The question here is at which biaxial strain in the (0001) plane the mean nearest-neighbour distance of Zn3HgS4 (P3m1) reaches 2.327 Å, within 0.001 Å. We answer it with PBEsol calculations in the unnamed code. Runs can be done at -2, -1, 0, +1 and +2 %, but not at any setting in between or beyond.

We start at 0 % and get 2.340 Å. The value we have is too high, and we know that stretching a crystal usually moves its atoms apart. That points us to -2 %. This run gives 2.327 Å. That falls close enough to 2.327 Å, and the search is done.